Target: density of Al4PtRh (P4/mmm) equal to 6.42 g/cm³, within 0.01 g/cm³. The strain along [100] under uniaxial stress needed is found from PBEsol calculations in VASP. No settings other than 0, +1.5, +3 and +4.5 % can be run.

A first run at 0 % gives 6.62 g/cm³. The value so far is too high. Since stretching a crystal usually lowers its density, the next setting was taken on the side this indicates: +1.5 %, which gave 6.55 g/cm³. The linear estimate is about +4.3 %. Nearest setting: +4.5 %. Result: 6.41 g/cm³. This meets the target of 6.42 g/cm³ within the tolerance. No further runs were made.